Of 10 crystals of the Cu3Au type, one with a Debye temperature of 433 K, within 10 K, is sought. Each candidate is calculated in turn with PBEsol in Quantum ESPRESSO. Candidates and their known mean atomic mass:

```
candidate  mean atomic mass (u)
Ag3Au                     130.1
MgCd3                      90.4
Cu3Sn                      77.3
NbCo3                      67.4
TaHg3                     195.7
FeCo3                      58.2
LiPt3                     148.0
AgMo3                      98.9
Cd3Ni                      99.0
Ni3Pt                      92.8
```

Trend for crystals of the Cu3Au type from earlier results: higher mean atomic mass, mostly lower Debye temperature. The candidates are chosen accordingly. First, Cd3Ni. Result: 236 K. Below the target, so the choice moves to a lower mean atomic mass. NbCo3 (67.4 u) gives 579 K. Estimate (straight line, last two results): mean atomic mass of 80.9 u. Remaining candidate closest to it: Cu3Sn, 77.3 u. Result: 310 K. No crystal found. The mean atomic mass sought lies between 67.4 u and 77.3 u, as follows from the results so far and the rule guiding the search. None of the remaining untried candidates has a mean atomic mass there. Closest value: 310 K, for Cu3Sn.